The question is at which biaxial strain in the (001) plane the volume per atom of ScGa3O6 (Cm) reaches 10.843 Å³, within 0.020 Å³. I approached it with PBEsol calculations in VASP. It should be said that the calculations are restricted to 0, +1, +2 and +3 %.

At 0 %, the calculation gives 10.589 Å³. At this point the result is too low. It is known that stretching a crystal usually gives it more volume, so the search moves to +1 %. This gives 10.712 Å³. A straight line through the last two runs reaches the target at about +2.1 %. The nearest available setting is +2 %, which gave 10.841 Å³. With the result inside the tolerance, the search stops at this point.